AlB2AsP2 (I-4m2): basal-plane lattice thermal conductivity at 300 K against strain along [001] under uniaxial stress

AlB2AsP2 (I-4m2): which strain along [001] under uniaxial stress gives a basal-plane lattice thermal conductivity at 300 K of 125.42 W/(m K), to within 0.40 W/(m K)? Calculations with PET-OMAD-S in UPET should answer this. We are restricted to 0, +0.5, +1 and +1.5 %. Any other setting cannot be run.

At 0 % the result is 129.43 W/(m K).

An end setting was used first and its value is too high. Only one side is left to search, and +1 % comes next, with 125.57 W/(m K).

This meets the target. Setting +1 %, result 125.57 W/(m K), after two runs.